# A search among elemental crystals for a given elastic constant C44

We calculate the elastic constant C44 of 8 elemental crystals one after the other with AM05 in SIESTA, until a value lies within 2.00 GPa of 73.24 GPa. The table below lists the volume per atom of every candidate, taken from earlier calculations.

```
candidate	structure	volume per atom (Å³)
Na	bcc	36.7
Li	bcc	20.2
Sc	bcc	24.0
Mg	bcc	22.4
Co	fcc	10.4
Ag	bcc	17.0
Ge	P6_3/mmc	23.5
Sn	P6_3/mmc	35.7
```

Among elemental crystals, a larger volume per atom has mostly gone with a lower elastic constant C44 in earlier results, and the search uses this as a guide. The search begins with Co, which gives 158.50 GPa. That is too high, so a crystal with a larger volume per atom comes next: Sc, with a volume per atom of 24.0 Å³. It gives 36.73 GPa. The last two results, on a straight line, place the target near a volume per atom of 19.9 Å³. We take Li, the closest of the rest at 20.2 Å³, and obtain 12.97 GPa. Contrary to the rule of thumb, Li lies further from the target than the previous candidate. The volume per atom evidently does not decide the outcome alone, and the search goes on. To bring the value up, Ag is chosen for its smaller volume per atom of 17.0 Å³. It yields 74.28 GPa. Ag meets the target with 74.28 GPa, after four runs.